To see where the volume per atom of Ge (R-3) comes to 22.10 Å³ within 0.06 Å³, I varied the biaxial strain in the (0001) plane and calculated each case with PBE in GPAW. Any run I do has to be at one of 0, +1, +2 and +3 %, as no other settings are possible.

The first calculation was at 0 %. It came out at 21.63 Å³. The last result was too low, and since stretching a crystal usually gives it more volume, +1 % was the sensible next setting. That run gave 21.93 Å³. A straight line through the last two runs reaches the target at about +1.6 %. The nearest setting I could use was +2 %, and it gave 22.25 Å³. I ended without a setting that works. +1 % and +2 % are adjacent settings whose results bracket 22.10 Å³, yet both miss the tolerance. +2 % comes closest at 22.25 Å³, and interpolating linearly puts the target near +1.5 %.